# Selecting from crystals of two elements by mean nearest-neighbour distance

To find a mean nearest-neighbour distance of 2.000 Å within 0.040 Å among 10 crystals of two elements, candidates are calculated one at a time with PBE in VASP.

Each candidate's mean atomic mass, already known, is listed in the table.

```
candidate	mean atomic mass (u)
TaW5 (Cmmm)	183
LaAl3 (P6_3/mmc)	55
ZrZn3 (Cu3Au type)	72
AlC (P6_3/mmc)	19
NaO3 (I4/mcm)	18
ZnAu3 (P-6m2)	164
ZrSi (Cmmm)	60
NiPt2 (fluorite)	150
AgBi2 (P6/mmm)	175
Ta8N5 (Cmmm)	117
```

Since earlier results for crystals of two elements show that a higher mean atomic mass mostly goes with a larger mean nearest-neighbour distance, the choice follows this trend.

We start with ZrZn3, whose mean nearest-neighbour distance comes out as 2.880 Å. Being too high, the result calls for a lower mean atomic mass. NaO3, with 18 u, gives 1.675 Å. A straight line through the last two results puts the target at a mean atomic mass of about 33 u. Of those left, AlC (19 u) comes nearest and gives 2.013 Å. The target is met by AlC, at 2.013 Å, after three runs.